The question here is which of 11 crystals of space group R3 has a maximum zone-centre phonon frequency without LO shift of 630.26 cm⁻¹, within 20.00 cm⁻¹. The maximum zone-centre phonon frequency without LO shift is calculated with MACE-MPA-0 in MACE, one candidate at a time. The table below gives the mean atomic mass of every candidate, which is known beforehand.

```
candidate,mean atomic mass (u)
YAl2Ga5O12,34.2
Ti2ZnCuO6,32.1
TiMn2SnO6,37.2
TiZn2SiO6,30.3
Al3GaSe6,62.4
LaAl2Ga5O12,36.7
Ni3IrSi4,60.1
ScAl2Ga5O12,32.0
ZnIn2SnO6,51.0
AlInO3,38.0
Mg2HfSnO6,44.2
```

Earlier results for crystals of space group R3 show that those with a higher mean atomic mass mostly have a lower maximum zone-centre phonon frequency without LO shift. This guides the choice of the next candidate.

Starting with TiZn2SiO6, we obtain 770.07 cm⁻¹. The value is too high, which points to a higher mean atomic mass. The next choice, AlInO3 at 38.0 u, yields 623.32 cm⁻¹. That matches the target of 630.26 cm⁻¹, so this crystal is the one sought.